The aim is to find the biaxial strain in the (100) plane at which ZnNi2PdSb4 (P2/m) has a volume per atom of 19.236 Å³, to within 0.060 Å³. The runs use MACE-MPA-0 in MACE. Keep in mind that runs are restricted to -3, -1.5, 0, +1.5 and +3 %.

At 0 %, the result is 19.733 Å³. We are too high at the moment. Since stretching a crystal usually gives it more volume, -3 % is the sensible next step. It comes out at 19.196 Å³. Close enough to the target of 19.236 Å³. The search ends after two runs. If exactly 19.236 Å³ is wanted, interpolation between runs points to about -2.78 %.